Goal: a minimum direct gap of 4.8 eV, with a tolerance of 0.2 eV. Candidates: 11 crystals that contain chlorine. Method: HSE06@PBE in GPAW, one crystal per run. All crystals were relaxed with r2SCAN first. The mean atomic mass is already known for every candidate:

\begin{tabular}{lr}
\hline
candidate & mean atomic mass (u) \\
\hline
Sr2NCl (R-3m) & 56 \\
NaBCl4 (Cmcm) & 29 \\
Rb4ZnHgCl8 (Pm) & 64 \\
CaCl2 (rutile) & 37 \\
Ba2Cl2O (Cmmm) & 72 \\
KAgCl2 (P-3m1) & 54 \\
KNaCl2 (P4/mmm) & 33 \\
CsCl (rock salt) & 84 \\
Cs2Sn2BrCl5 (I4/mmm) & 76 \\
YTeCl (P6\_3mc) & 84 \\
Cs6Se2ICl (P-6m2) & 112 \\
\hline
\end{tabular}

Earlier results for crystals that contain chlorine show that a higher mean atomic mass mostly goes with a smaller minimum direct gap. This guides the choice.

To begin, CaCl2 was calculated. It gives 7.0 eV. Too high. A crystal with a higher mean atomic mass comes next: Ba2Cl2O, at 72 u. It gives 4.8 eV. Ba2Cl2O meets the target with 4.8 eV, after two runs.